Which of the crystals that contain barium has the wanted Fermi velocity

The target is a Fermi velocity of 6.3 ×10⁵ m/s, with a tolerance of 0.2 ×10⁵ m/s, among 15 crystals that contain barium. Each candidate is calculated separately with PBEsol in VASP.

The table lists the mean nearest-neighbour distance for each candidate, as obtained in earlier calculations.

| candidate | mean nearest-neighbour distance (Å) |
|---|---|
| BaHg (CsCl type) | 3.540 |
| BaZn (CsCl type) | 3.454 |
| BaAuAs (P-6m2) | 2.882 |
| BaAlGe (P-6m2) | 2.855 |
| BaLu2Ta (P-6m2) | 3.126 |
| BaHfC2 (R3m) | 2.209 |
| BaCdPb2 (Amm2) | 3.204 |
| BaPtSn (P-6m2) | 2.953 |
| BaZrN2 (R-3m) | 2.397 |
| BaTiPCl (R3m) | 2.677 |
| BaCd (CsCl type) | 3.591 |
| BaSiSb2 (P3m1) | 2.765 |
| BaZrSi2 (Amm2) | 2.719 |
| BaO2 (fluorite) | 2.626 |
| BaCa (CsCl type) | 4.006 |

In earlier results for crystals that contain barium, the mean nearest-neighbour distance and the Fermi velocity mostly rise together. A larger mean nearest-neighbour distance therefore points to a higher Fermi velocity, and that guides the choice.

Starting with BaAlGe, the calculated Fermi velocity is 4.4 ×10⁵ m/s. The result is below the target, so I moved to a crystal with a larger mean nearest-neighbour distance, namely BaZn at 3.454 Å. It gives 6.4 ×10⁵ m/s. That matches the target within the tolerance, so the search stops with this crystal.